# A target minimum optical phonon frequency sought within crystals that contain aluminium

The aim is to identify, among 14 crystals that contain aluminium, one whose minimum optical phonon frequency equals 29.4 cm⁻¹ within 4.0 cm⁻¹. Each candidate is calculated separately in UPET using PET-OMat-S.

The table below shows the bulk modulus of each candidate, as obtained in earlier calculations.

| candidate | bulk modulus (GPa) |
|---|---|
| Al5Ni (P2/m) | 98.3 |
| Ti2AlAg (P4/mmm) | 106.8 |
| AlGa5As3P3 (Cm) | 67.1 |
| Al6SbAs5 (Cm) | 64.7 |
| TiAl (P4/mmm) | 110.3 |
| Al5Cu3Pt2 (P4/mmm) | 136.6 |
| MnAlIn (Fmmm) | 85.8 |
| Al7As5P2 (R3m) | 71.2 |
| AlGaCu2Te4 (I-4) | 48.7 |
| Al3NiPt (P3m1) | 139.8 |
| AlCu2Ag (F-43m) | 116.4 |
| AlGa7Sb8 (P-4m2) | 46.0 |
| TaNbAl12W2 (Pmmm) | 131.2 |
| Al2CuAg (Imm2) | 98.1 |

Earlier results for crystals that contain aluminium show that those with a higher bulk modulus mostly have a higher minimum optical phonon frequency. This trend guides the choice of the next candidate.

Calculated first, Al5Cu3Pt2 gives a minimum optical phonon frequency of 53.3 cm⁻¹. With the value too high, TaNbAl12W2 is chosen next for its lower bulk modulus of 131.2 GPa. The calculation returns 76.9 cm⁻¹. For TaNbAl12W2 the value moved in the wrong direction. This indicates that the bulk modulus does not fully determine the result, and the search goes on. With the value too high, Ti2AlAg is chosen next for its lower bulk modulus of 106.8 GPa. The calculation returns 109.5 cm⁻¹. Contrary to expectation, Ti2AlAg gives a value further from the target. The bulk modulus is evidently not the only factor, and the search proceeds. With the value too high, AlGa5As3P3 is chosen next for its lower bulk modulus of 67.1 GPa. The calculation returns 65.9 cm⁻¹. With the value too high, AlGaCu2Te4 is chosen next for its lower bulk modulus of 48.7 GPa. The calculation returns 52.6 cm⁻¹. Too high, so AlGa7Sb8 is tried next, with a lower bulk modulus of 46.0 GPa. Its result is 32.2 cm⁻¹. With this result inside the tolerance, the crystal sought has been found after six runs.